# Which of the crystals that contain tellurium reaches the wanted elastic constant C44

The question here is which of 10 crystals that contain tellurium has an elastic constant C44 of 11.1 GPa, within 0.7 GPa. The elastic constant C44 is calculated for one candidate at a time with PET-MAD-S 1.6 in UPET. For each candidate, the volume per atom is known from previous calculations. The values are as follows.

```
candidate            volume per atom (Å³)
CuGeAsTe (R3m)                     24.709
Pb3TeSeS (P3m1)                    30.386
LiAl2AgTe4 (I-4)                   30.241
CdHgTeSe (R3m)                     32.283
MoTeS (F-43m)                      22.487
Cd3TeSeS (P3m1)                    29.603
ZnCdHg4Te4S2 (P3m1)                31.047
MgCdTeSe (P3m1)                    31.072
Zn3HgTe2Se2 (P3m1)                 27.228
Ga3AgAs2Te2 (P-4m2)                26.614
```

In earlier results for crystals that contain tellurium, crystals whose volume per atom is larger mostly have an elastic constant C44 that is lower, which serves as a guide for the selection. Beginning with Ga3AgAs2Te2, the workflow obtains an elastic constant C44 of 27.9 GPa. With the last result too high, CdHgTeSe is chosen next for its larger volume per atom of 32.283 Å³. Its calculation gives 11.6 GPa. Since the result lies within the tolerance around the target of 11.1 GPa, this crystal is the one sought, and the search is complete.